The task is to find which of 9 crystals that contain barium has a Young's modulus of 178.58 GPa, within 7.00 GPa. We shall calculate the Young's modulus with MACE-MPA-0 in MACE, taking one candidate after another. Earlier calculations give the formation energy for every candidate, as shown here.

```json
[
  {"candidate": "Ba3PbS4 (Pm-3m)", "formation energy (eV/atom)": -1.68},
  {"candidate": "BaNa2S2 (P-3m1)", "formation energy (eV/atom)": -1.48},
  {"candidate": "Ba2CdO3 (Pnma)", "formation energy (eV/atom)": -2.16},
  {"candidate": "Ba2SrHf2TiO9 (Cmmm)", "formation energy (eV/atom)": -3.43},
  {"candidate": "Ba2NbRuO6 (P4/mmm)", "formation energy (eV/atom)": -2.45},
  {"candidate": "Ba2TiRuO6 (C2/m)", "formation energy (eV/atom)": -2.36},
  {"candidate": "BaSrNb2O6 (P4/mmm)", "formation energy (eV/atom)": -2.91},
  {"candidate": "BaCaHf2O6 (Fm-3m)", "formation energy (eV/atom)": -3.46},
  {"candidate": "Ba2TaOsO6 (P4/mmm)", "formation energy (eV/atom)": -2.47}
]
```

A helpful pattern from earlier results on crystals that contain barium is that a higher formation energy usually comes with a lower Young's modulus. We follow it when choosing.

We begin with BaSrNb2O6, which gives a Young's modulus of 189.45 GPa. Too high. Following the rule of thumb, we move to a higher formation energy and try Ba2TaOsO6 (-2.47 eV/atom), which gives 177.57 GPa. That is within the tolerance. Ba2TaOsO6 has the required value, 177.57 GPa, found in two runs.